## The pressure needed for a set effective electron mass of NbNO (I4_1md)

Search over pressure for NbNO (I4_1md), target effective electron mass 0.51 mₑ within 0.01 mₑ, using GLLB-SC in GPAW. Geometries come from an earlier relaxation with PBE. Settings other than 0, 4, 8 and 16 GPa cannot be run.

The first setting, 0 GPa, gives 0.54 mₑ. Too high at the first run, which used the outermost setting. The next run therefore uses 8 GPa and gives 0.48 mₑ. By a linear estimate the target lies at about 4.0 GPa. Next run at 4 GPa, the nearest setting: 0.51 mₑ. This is within tolerance, and the search ends after three runs.

The runs described above are listed below in the order they were made.

| pressure (GPa) | electron mass (mₑ) |
|---|---|
| 0 | 0.54 |
| 8 | 0.48 |
| 4 | 0.51 |